**Which of the crystals that contain tin meets the elastic constant C11 requirement**

Among 10 crystals that contain tin, the task is to find one with an elastic constant C11 of 102 GPa, within 3 GPa. The elastic constant C11 is calculated with PBE in GPAW 26.7.0, one candidate at a time.

The table below lists the mean nearest-neighbour distance of every candidate, taken from earlier calculations.

```
candidate     structure  mean nearest-neighbour distance (Å)
SiSnC2           P6_3mc                               1.9631
Rb4SnS4           P-43m                               2.8549
LiMgSn     half-Heusler                               2.7847
GeSn               P3m1                               2.6384
Cs4SnS4           P-43m                               2.9289
Cs2SnI6           Fm-3m                               3.2098
SnO2              Fd-3m                               1.9245
LaSnPb2          P4/mmm                               3.4760
GeSn           wurtzite                               2.6828
SiGe3Sn2           P3m1                               2.5759
```

For crystals that contain tin, earlier results indicate that the elastic constant C11 is mostly lower where the mean nearest-neighbour distance is larger. The choice of candidates follows this trend.

The search begins with Rb4SnS4. Its elastic constant C11 is 25 GPa.

This is too low, so the next candidate has a smaller mean nearest-neighbour distance: SiGe3Sn2, whose mean nearest-neighbour distance is 2.5759 Å. It gives 100 GPa.

The result lies within the tolerance, which makes this the crystal the search set out to find.